I searched for the strain along [100] under uniaxial stress that gives Nd2CuO4 (I4/mmm) a density of 7.624 g/cm³, accepting a deviation of 0.006 g/cm³. All runs used PBEsol with VASP 6.6.1. Please keep in mind that only 0, +1.5, +3 and +4.5 % can be computed. Intermediate settings are not accessible.

At 0 %, the calculation gives 7.746 g/cm³. Because stretching a crystal usually lowers its density, and the current value is too high, the appropriate next step is +1.5 %. The run there gives 7.706 g/cm³. A straight line through the last two runs reaches the target at about +4.6 %. The nearest available setting is +4.5 %, which gave 7.620 g/cm³. This agrees with 7.624 g/cm³ within the tolerance, so no further runs are needed.

For reference, the table below lists all runs described above, in the order in which they were made.

| strain (%) | density (g/cm³) |
|---|---|
| 0 | 7.746 |
| 1.5 | 7.706 |
| 4.5 | 7.620 |